Matching a given band gap among crystals that contain hafnium

This section searches 11 crystals that contain hafnium for one whose band gap is 1.85 eV, within 0.10 eV. Each candidate is calculated separately with PBEsol in SIESTA. The structures used here had been relaxed previously with a separate method, PBE. The following table gives the known mean atomic mass of every candidate.

| candidate | structure | mean atomic mass (u) |
|---|---|---|
| HfSi | Pnma | 103.29 |
| Hf4Si3GeO16 | P-43m | 46.95 |
| ZrHfRe2Si2 | Amm2 | 116.38 |
| Hf2TiN3 | Immm | 74.48 |
| Zr2HfTiO8 | P-42m | 44.73 |
| HfWN2 | P-6m2 | 97.59 |
| ZrHfSi2Ge2N8 | Pm | 41.66 |
| SrHfO3 | cubic perovskite | 62.82 |
| ZrHfSiO6 | P3m1 | 43.75 |
| HfTi3NbN5 | R3m | 48.50 |
| Zr2HfO6 | P-3m1 | 50.77 |

The choice was guided by a trend found in earlier results for crystals that contain hafnium: where the mean atomic mass is higher, the band gap is mostly smaller. For the first candidate, HfSi, the band gap comes out as 0.00 eV. The value falls short of the target. The next candidate therefore has a lower mean atomic mass: Hf2TiN3, at 74.48 u, which gives 0.00 eV. Since the result is too low, HfTi3NbN5 is chosen next for its lower mean atomic mass of 48.50 u. Its calculated value is 0.00 eV. To raise the result, a candidate with a lower mean atomic mass is selected: ZrHfSi2Ge2N8 (41.66 u), giving 1.91 eV. As the result lies within the tolerance, the search ended with this crystal.